Our task is to locate the share of N replaced by O that brings the lattice parameter a of Al2Ga3N5 (Cm) to 10.4467 Å, within 0.0070 Å, by means of PBEsol calculations in VASP 6.6.1. Calculations are available only at the following settings: 0, 6.67, 10 and 20 %.

We begin at 0 %, which yields 10.4316 Å.

The first run was placed at one end of the range of settings, and its result came out too low. Only settings on one side are left to try, so the search moves to 10 %, which gives 10.4797 Å.

Since the target is bracketed by the runs at 0 % and 10 %, the next run is at 6.67 %, between the two. It gives 10.4691 Å.

No available setting meets the target of 10.4467 Å. It lies between the results for the neighbouring settings 0 % and 6.67 %, but both fall outside the tolerance. The nearest result is that for 0 %, namely 10.4316 Å, and linear interpolation places the target at about 2.7 %.